Adjusting the pressure to set the volume per atom of ZrNbCN (R3m)

To find the pressure for which the volume per atom of ZrNbCN (R3m) equals 11.766 Å³ within 0.020 Å³, we run a series of PBE calculations in VASP 6.6.1. Runs can be carried out at 0, 2.5, 5 and 10 GPa but not in between or beyond these settings.

Our first run is at 2.5 GPa and gives 11.668 Å³.

So far the value is too low. Since pressure lowers the volume per atom, the next run moves to the side that this points to, with 0 GPa, and gives 11.777 Å³.

The result falls within the tolerance, which completes the search in two runs.

An interpolation between the runs places the exact value of 11.766 Å³ at roughly 0.25 GPa.